Here the target is a bulk modulus of 112.37 GPa, within 4.00 GPa. There are 13 crystals that contain indium to choose from. We work through them one at a time with SevenNet-0 in SevenNet. Earlier calculations give the volume per atom of each candidate. They are listed below.

```
candidate             volume per atom (Å³)
AlInCu2Sn2O8 (C2/m)                  12.33
InBP2 (P-4m2)                        17.65
InP (wurtzite)                       26.35
YSc2InO6 (Cm)                        13.48
In2Co3 (P-3m1)                       15.96
KInPd (half-Heusler)                 28.00
Zn2AlIn3O8 (R-3m)                    12.41
Al2Ga3InAs2N4 (Cm)                   15.33
Al3Ga4InN8 (Cm)                      11.78
Lu3InS4 (Pm-3m)                      20.47
InCuW2O8 (P2)                        12.22
Zr3HfAlInN2 (P3m1)                   17.02
Sc3Al2InN6 (P3m1)                    13.50
```

For crystals that contain indium, earlier results link volume per atom and bulk modulus. Where the volume per atom is larger, the bulk modulus is mostly lower. That steers the search.

1. Our first choice is Lu3InS4. The calculation gives 79.12 GPa.
2. A smaller volume per atom should bring the value up. So we try In2Co3, at 15.96 Å³. The result is 113.73 GPa.

This is the crystal we were looking for.